Which of 12 crystals of space group R-3m has an electronic permittivity of 4.10, within 0.20? The electronic permittivity is determined for one candidate at a time with VASP using PBEsol. For each of the candidates, the minimum direct gap has already been calculated in earlier work, and these values are collected in the table below.

```
candidate  minimum direct gap (eV)
Ba2CuIO2                       2.2
Ca2PCl                         1.6
Sr2BIN2                        3.0
BaCdC2O6                       2.7
Sr2AsBr                        1.3
B                              1.7
KICl2                          2.4
RbYTe2                         2.0
K5ICl4                         3.5
NaAgCl2                        2.5
Ca2BrN                         2.3
ScAl2InN4                      2.3
```

For crystals of space group R-3m, earlier results show that the minimum direct gap and the electronic permittivity mostly move in opposite directions, with a larger minimum direct gap usually coinciding with a lower electronic permittivity, and the search made use of this.

1. Calculated first, ScAl2InN4 has an electronic permittivity of 7.65.
2. Too high a result leads next to Sr2BIN2, whose minimum direct gap of 3.0 eV is larger, and the calculation gives 4.04.

This crystal is therefore the one that was sought, and the search ended there.